### Crystals that contain germanium screened for a given mean nearest-neighbour distance

The task was to find which of 13 crystals that contain germanium had a mean nearest-neighbour distance of 2.22 Å, within 0.03 Å. The mean nearest-neighbour distance was calculated with PBEsol in VASP for one candidate at a time. The table below gives the mean atomic mass of every candidate, which was known beforehand.

| candidate | structure | mean atomic mass (u) |
|---|---|---|
| Si3Ge2PbN8 | Pm | 39 |
| Cs2Ge2Br3Cl3 | P4mm | 76 |
| Si2GeC3 | Cm | 27 |
| Ge2As2O | Cmc2_1 | 62 |
| Ni4SiGe3 | Pm | 60 |
| Ni4SiGe | Pmc2_1 | 56 |
| Ti3GeO8 | Cmmm | 29 |
| HfSi2GeO8 | Pm | 36 |
| ZrCo6SiGe5 | P6mm | 64 |
| MgAl4GeN6 | Cm | 24 |
| SiGe3O8 | P3m1 | 31 |
| Si2Ge3C | Imm2 | 48 |
| SiGeO4 | P2 | 27 |

We used a trend seen in earlier results for crystals that contain germanium: a higher mean atomic mass mostly went with a larger mean nearest-neighbour distance.

The first candidate was Ni4SiGe3, whose mean nearest-neighbour distance came out at 2.31 Å.

That was too high, so a crystal with a lower mean atomic mass came next: Ni4SiGe, whose mean atomic mass was 56 u. It gave 2.32 Å.

Against expectation from the rule of thumb, the value for Ni4SiGe moved away from the target, so other factors besides mean atomic mass played a part. The search was continued. Since the value was too high, the next candidate had a lower mean atomic mass. This was Si2Ge3C, with a mean atomic mass of 48 u, and it gave 2.20 Å.

That result matched 2.22 Å within the tolerance, so the search stopped after three runs.